## Films with (0001) faces screened by work function

Task: among 15 films with (0001) faces, find one with a work function of 5.91 eV, within 0.07 eV. The work function is calculated one candidate at a time with PBE in GPAW.

The mean nearest-neighbour distance of every candidate is known from earlier calculations and listed below.

| candidate | crystal structure | film | mean nearest-neighbour distance (Å) |
|---|---|---|---|
| Pt2Si3(0001) | P6_3/mmc | 18.2 Å | 2.46 |
| CuAg2(0001) | – | 14 Å, Cu at the surface | 2.76 |
| FeCo2(0001) | CdI2 type | 6.2 Å | 2.49 |
| NbGe2(0001) | P6_222 | 9.1 Å | 2.64 |
| Co2Ru(0001) | CdI2 type | 6.2 Å | 2.54 |
| Ru(0001) | hcp | 6.4 Å | 2.60 |
| In(0001) | – | 8 Å, In at the surface | 3.30 |
| VSi2(0001) | P6_422 | 6.4 Å | 2.50 |
| Ge3Cl(0001) | – | 10 Å, H-capped, Cl at the surface | 2.33 |
| Lu(0001) | hcp | 21.9 Å | 3.39 |
| Sn2Pb3(0001) | – | 15 Å, Sn at the surface | 3.38 |
| HfNb2Si6(0001) | – | 13 Å, Hf at the surface | 2.61 |
| Mg3Au(0001) | – | 8 Å, Mg at the surface | 2.78 |
| AlP(0001) | R-3m | 13.2 Å | 2.36 |
| Ni(0001) | hcp | 8.2 Å | 2.47 |

The choice rests on earlier results for films with (0001) faces. There, the work function is mostly smaller where the mean nearest-neighbour distance is larger.

VSi2(0001) comes first, with a work function of 4.12 eV. The last result is below the target, so the search moves to a smaller mean nearest-neighbour distance. Ge3Cl(0001), with 2.33 Å, gives 5.86 eV. The search ends here, after two runs. This crystal is the one sought.